The question is which of 10 films that contain arsenic has an ionisation energy of 4.665 eV, within 0.030 eV. I calculated the ionisation energy with PBEsol in SIESTA, one candidate at a time. The structures themselves come from an earlier relaxation with PBE, not with the method used here.

Earlier calculations give the following band gap for the candidates:

\begin{tabular}{lrrr}
\hline
candidate & crystal structure & film & band gap (eV) \\
\hline
CdPb2As2(100) & Cmc2\_1 & 9.0 Å & 0.36 \\
TlAs(110) & zinc blende & 6.7 Å & 0.26 \\
AlGa2As3(11-20) & P3m1 & 8.1 Å & 1.13 \\
Al2In3As4P(11-20) & R3m & 8.4 Å & 1.25 \\
HgAs2O6(11-20) & P-31m & 7.4 Å & 2.04 \\
AlIn2As2N(100) & Imm2 & 7.7 Å & 0.17 \\
Ga5Sb3As2(11-20) & R3m & 8.5 Å & 0.80 \\
GaInAsP(11-20) & R3m & 4.1 Å & 1.80 \\
Ga4As3P(11-20) & R3m & 8.0 Å & 1.13 \\
Ga3InAs4(010) & Cm & 8.3 Å & 1.33 \\
\hline
\end{tabular}

Among films that contain arsenic, the earlier data show band gap and ionisation energy mostly rising together: a larger band gap usually means a higher ionisation energy. The choice of candidates follows that.

Starting with Al2In3As4P(11-20), the calculated ionisation energy is 5.091 eV. Too high. Moving to a smaller band gap, the next candidate is Ga5Sb3As2(11-20) (0.80 eV), which gives 4.657 eV. This one meets the target of 4.665 eV, so the search ends here after two runs.